### Finding the biaxial strain in the (0001) plane that gives TiSi4C5 (R3m) a chosen mean nearest-neighbour distance

At which biaxial strain in the (0001) plane does the mean nearest-neighbour distance of TiSi4C5 (R3m) reach 1.9146 Å, to within 0.0020 Å? Calculations with GFN1-xTB in tblite are used to find out. Runs are possible at -2, -1, 0, +1 and +2 % and at no other settings.

Starting at +1 %, we obtain 1.9330 Å. The value so far is too high. Since stretching a crystal usually moves its atoms apart, the next setting to try is 0 %, which gives 1.9236 Å.

A linear estimate from the last two runs puts the target at roughly −1.0 %. We therefore run at −1 %, the closest available setting, and obtain 1.9141 Å. The result falls within the tolerance, so no further runs are needed. In all, three runs were made.